### Exercise: finding a target transverse speed of sound among crystals of four elements

In this exercise, the transverse speed of sound of 11 crystals of four elements is calculated one candidate at a time, using SevenNet-0 in SevenNet, until one comes within 0.100 km/s of 3.383 km/s. From previous calculations we already know the volume per atom of each candidate. These values are collected in the following table.

```
candidate,structure,volume per atom (Å³)
ScGaIn4N6,P3m1,15.104
HfVW2N2,P4mm,12.244
LaNbSi2O8,I-4m2,12.166
Zr4Hf2P5C,P3m1,17.394
Ba2SrHf3O9,P4/mmm,14.618
Sr4IrRuO8,C2/m,14.215
Zn2AlCuTe4,Ama2,28.783
Bi4IBr3O4,Pm,24.052
CaSn2PbO6,P4/mmm,13.710
Zr4TiC2N3,I4/mmm,12.101
BaCaZr2O6,Fm-3m,14.928
```

In earlier results for crystals of four elements, crystals with a larger volume per atom have usually had a lower transverse speed of sound. The search makes use of this trend.

1. The search begins with ScGaIn4N6, for which the result is 2.834 km/s.
2. To bring the value up, we pick a crystal with a smaller volume per atom: Zr4TiC2N3, at 12.101 Å³. This gives 4.320 km/s.
3. A linear estimate from the last two results suggests a volume per atom of about 13.995 Å³. Among those left, Sr4IrRuO8 is nearest, with 14.215 Å³. Its result is 2.497 km/s.
4. A straight line through the last two results puts the target at a volume per atom of about 13.188 Å³. Of the remaining candidates, CaSn2PbO6 comes nearest (13.710 Å³), and it gives 3.372 km/s.

This crystal meets the requirement, so no further candidates need to be checked.